We search 9 crystals that contain magnesium for a transverse speed of sound of 5.812 km/s, within 0.090 km/s, running r2SCAN in the unnamed plane-wave code for one candidate at a time. We start from the volume per atom of each candidate, known from earlier calculations:

```
candidate          volume per atom (Å³)
MgTe (NiAs type)                  26.32
Mg2CdHg3O6 (C2/m)                 14.31
MgSiN2 (I-42d)                    10.56
MgZnCdO3 (P3m1)                   13.17
MgSn2As2 (R-3m)                   24.14
Mg3TeS2 (P3m1)                    26.03
Ca2MgTeO6 (Fm-3m)                 11.80
Mg2SnO4 (Imma)                    11.54
MgSn3C4N8 (R-3m)                  14.71
```

For crystals that contain magnesium, earlier results show that the transverse speed of sound is mostly lower where the volume per atom is larger. We let this guide the search.

The first candidate is Mg3TeS2, with a transverse speed of sound of 2.532 km/s.

Because the result is too low, MgSiN2 is calculated next. Its volume per atom of 10.56 Å³ is smaller, and it yields 5.816 km/s.

This is the crystal we were looking for, so the search ends here.